Thickness of a film with (10-10) faces as a control on the mean nearest-neighbour distance of NbW2 (P-3m1)

This section traces a search for the thickness of a film with (10-10) faces at which the mean nearest-neighbour distance of NbW2 (P-3m1) equals 2.6619 Å, within 0.0090 Å, based on PET-OMat-S calculations performed in UPET 0.3.1. Calculations are available only at the following settings: 3.9, 7.8, 11.7 and 15.6 Å.

We begin at 3.9 Å, where the calculation yields 2.5184 Å. A value that is too low at the very end of the range leaves only one direction open. The search accordingly moves to 7.8 Å, where the result is 2.6078 Å.

The change was in the right direction but too small, so we go on to 15.6 Å and obtain 2.6958 Å. With the target between the values at 7.8 Å and 15.6 Å, a run at the intermediate setting 11.7 Å follows. It yields 2.6656 Å. That result is close enough to the target, so no further runs are needed. In total the search took four runs.